Picking a crystal by its maximum atomic spin moment from films with (110) faces that contain palladium

The task is to find, among 8 films with (110) faces that contain palladium, a crystal whose maximum atomic spin moment is 3.09 μB within 0.10 μB. I run PBE in SIESTA for one candidate after another.

Here is the density of states near the Fermi level of each candidate, as known from previous calculations.

```
candidate      crystal structure                     film  DOS within 0.2 eV of the Fermi level (states/eV per atom)
Fe2PdPt(110)              P4/mmm                    7.7 Å                                                      0.957
Co2PdPt(110)                Pmmm                    4.4 Å                                                      1.329
Co3PdPt2(110)                  –  11 Å, Pd at the surface                                                      1.351
NiPdPt2(110)                Pmmm                    6.7 Å                                                      1.768
FePd3(110)                  Pmmm                    8.9 Å                                                      0.772
Ni2PdPt(110)                Pmmm                    4.3 Å                                                      1.829
FeCoPd2(110)                Pmmm                    8.7 Å                                                      0.970
MnCo2Pd(110)                P4mm                    5.8 Å                                                      0.938
```

Earlier results for films with (110) faces that contain palladium show that those with a higher density of states near the Fermi level mostly have a smaller maximum atomic spin moment. I use this to choose the next candidate.

My first calculation is for NiPdPt2(110), which gives 0.99 μB.

This is too low, so I take a crystal with a lower density of states near the Fermi level next: FeCoPd2(110), whose density of states near the Fermi level is 0.970 states/eV per atom. It gives 3.20 μB.

The result is above the target. I therefore choose Co2PdPt(110), with a higher density of states near the Fermi level of 1.329 states/eV per atom, and get 2.04 μB.

After three runs, I have not found the crystal I am looking for. The results so far and the rule that guided the search put its density of states near the Fermi level between 0.970 states/eV per atom and 1.329 states/eV per atom, but none of the candidates I have not yet tried falls in that range. The closest result was for FeCoPd2(110), at 3.20 μB.